Which of 11 crystals of four elements has an effective hole mass of 0.61 mₑ, within 0.05 mₑ? The effective hole mass is calculated with LAK in VASP, one candidate at a time. These calculations start from structures already relaxed with r2SCAN. For each candidate, the band gap is known from earlier calculations. The table shows these values.

| candidate | band gap (eV) |
|---|---|
| LaYSc2O6 (P-3m1) | 3.8 |
| K2YAuCl6 (Fm-3m) | 2.8 |
| Sr3Hf2SnO9 (P4/mmm) | 4.1 |
| Mg6Te4SeS (Cm) | 1.0 |
| Ge2SnTe2Se (P3m1) | 0.6 |
| BaSrHf2O6 (Fm-3m) | 4.5 |
| Na2MgSiO4 (C222_1) | 4.4 |
| KTl2Bi3S6 (C2/m) | 1.5 |
| LaAl2BiO6 (P4_2/mcm) | 3.6 |
| LaTaPb2O6 (C2/m) | 2.5 |
| AlIn2BN4 (I-4) | 2.1 |

Earlier results for crystals of four elements show that a larger band gap mostly goes with a larger effective hole mass. This guides the choice among these candidates.

First comes LaAl2BiO6. The calculated effective hole mass is 1.17 mₑ.

Above target. We move to a smaller band gap and calculate LaTaPb2O6, at 2.5 eV. This gives 0.91 mₑ.

A linear estimate from the last two results points to a band gap of about 1.2 eV. The closest candidate left is Mg6Te4SeS, with 1.0 eV. Its result is 0.38 mₑ.

Drawing a straight line through the last two points gives a band gap near 1.7 eV. KTl2Bi3S6, at 1.5 eV, is the nearest remaining choice. It yields 0.58 mₑ.

This is within the tolerance. The search is complete.